Among 10 crystals that contain zinc, one with a minimum direct gap of 1.8 eV within 0.1 eV is sought. Each candidate is calculated separately using GLLB-SC in GPAW 26.7.0. The crystal structures had been relaxed with PBE before these calculations. For all candidates the mean atomic mass is known in advance. The values are:

```
candidate           mean atomic mass (u)
Mg3Zn2Cd3S8 (C2/m)                  49.8
Zn4TeS3 (Cm)                        60.7
Zn3Se2S (P3m1)                      64.4
ZnPbS2 (R3m)                        84.2
ZnBeSe2 (P3m1)                      58.1
Zn2CdHgTe4 (Cm)                    119.3
ZnIn2Se4 (I-42m)                    87.3
ZnCdTe2 (Pmn2_1)                   108.2
Zn5Te3Se2 (Cm)                      86.8
Ta2ZnO6 (P4_2/mnm)                  58.1
```

Earlier results for crystals that contain zinc show that those with a higher mean atomic mass mostly have a smaller minimum direct gap. This was used to guide the choice.

For the first candidate, Zn3Se2S, the result is 2.3 eV.

The result is too high, so a crystal with a higher mean atomic mass is chosen next: ZnPbS2, with 84.2 u. It gives 2.8 eV.

The value for ZnPbS2 is further from the target than expected from its mean atomic mass, which shows that mean atomic mass is not all that counts. Since the value is too high, the next candidate should have a higher mean atomic mass. ZnCdTe2 (108.2 u) is chosen and gives 1.3 eV.

The value is under the target. Next is ZnIn2Se4, whose mean atomic mass is lower, at 87.3 u. The result is 1.8 eV.

The search ends here, as this crystal fits the target. In total, four runs were made.